**Locating the biaxial strain in the (001) plane that yields a desired mean nearest-neighbour distance for Ti3PtSi4 (Pm)**

We determine the biaxial strain in the (001) plane at which Ti3PtSi4 (Pm) attains a mean nearest-neighbour distance of 2.46 Å to within 0.01 Å, using PBE in CP2K. No setting other than -1.5, 0, +1.5 and +3 % can be sampled.

The first run, at 0 %, gives 2.48 Å. -1.5 % is chosen next because the value is too high and stretching a crystal usually moves its atoms apart. This run gives 2.46 Å. No further adjustment is required, as this result meets the tolerance.